Finding the biaxial strain in the (0001) plane that gives Lu (hcp) a chosen mean nearest-neighbour distance

The task is to find the biaxial strain in the (0001) plane at which Lu (hcp) has a mean nearest-neighbour distance of 3.411 Å, within 0.001 Å, using MACE-MPA-0 in MACE 0.3.16. Calculations are available only at 0, +1, +2 and +3 %.

The search starts at 0 %, which gives 3.416 Å. At the first setting, which lies at one end of those available, the value is too high. It follows that the next candidate is +2 %. This run gives 3.404 Å. By a straight line through the last two points the target lies at about +0.8 %. The run at +1 %, nearest to it, gives 3.411 Å. The result is within the tolerance, and no further run is needed.